## Setting the density of TiAl3 (I4/mmm) by pressure

Using VASP 6.6.1 at the PBEsol level, we searched for the pressure giving TiAl3 (I4/mmm) a density of 3.563 g/cm³, within 0.009 g/cm³. Only 0, 1.5, 3, 4.5 and 6 GPa can be used as settings for the runs.

At 0 GPa the result is 3.434 g/cm³. Pressure raises the density, as is well established. With the value too low, the search moves to 1.5 GPa and obtains 3.479 g/cm³. A straight line through the last two runs reaches the target at about 4.3 GPa. The nearest available setting is 4.5 GPa, which gives 3.565 g/cm³. Close enough to 3.563 g/cm³, so the search is complete.